The aim is to find the strain along [001] under uniaxial stress at which the uniaxial stress of ZnSnP2 (I-42d) reaches -1.45 GPa, within 0.20 GPa. This is determined from SevenNet-0 calculations in SevenNet 0.13.0. No runs can be made at settings other than -3, -1.5, +1.5 and +3 %.

The search begins at +1.5 %, which gives 0.82 GPa. The last result is too high. Given that more stretching needs more tensile stress, the search moves to -3 %. This setting yields -1.49 GPa. This is within the tolerance, and the search ends here.